## Finding the thickness of a film with (111) faces that gives Rb2S (antifluorite) a desired minimum direct gap

The question addressed here is at which thickness of a film with (111) faces the minimum direct gap of Rb2S (antifluorite) reaches 2.372 eV, within 0.005 eV, and it is answered by r2SCAN calculations in VASP. Calculations are available only at 4.5, 9, 13.6 and 18.1 Å, so the answer can be given only in terms of these settings.

The first run, at 18.1 Å, gives 2.416 eV. With the first run at one end of the range producing a value that was too high, only settings lying on one side were left to examine. Of these, 9 Å came next, and the result was 2.374 eV. This lies within the tolerance of the target, and the search therefore ends here.